Longitudinal speed of sound among crystals of space group P6_3mc

Goal: a longitudinal speed of sound of 2.63 km/s, within 0.20 km/s. Candidates: 16 crystals of space group P6_3mc. Method: PBEsol in VASP 6.6.1, one candidate per run.

The table below gives the mean nearest-neighbour distance for each candidate. The values come from earlier calculations.

| candidate | mean nearest-neighbour distance (Å) |
|---|---|
| NbGaC2 | 2.0234 |
| MoSiC2 | 1.9251 |
| Si2SnC3 | 1.9181 |
| NaSnSb | 3.0112 |
| CaAlSbO | 2.1449 |
| BeHgS2 | 2.1951 |
| HfSiC2 | 1.9448 |
| CdHgS2 | 2.5345 |
| KSnBi | 3.1856 |
| SiGe | 2.3943 |
| LiCdSb | 2.8774 |
| KSnAs | 2.9028 |
| MgS | 2.4443 |
| HgCdTe2 | 2.8151 |
| NaCdP | 2.6338 |
| NaSnAs | 2.8071 |

Earlier results for crystals of space group P6_3mc help here. In these, the longitudinal speed of sound is mostly lower when the mean nearest-neighbour distance is larger. The calculation for CaAlSbO comes first. It gives a longitudinal speed of sound of 5.02 km/s. This is too high, so we need a larger mean nearest-neighbour distance. NaCdP has 2.6338 Å. Its result is 3.84 km/s. The last two results give a straight line. The target lies at a mean nearest-neighbour distance of about 3.1351 Å. Of the candidates left, KSnBi is closest (3.1856 Å). It gives 2.65 km/s. The result meets 2.63 km/s. This is the crystal we sought, found after three runs.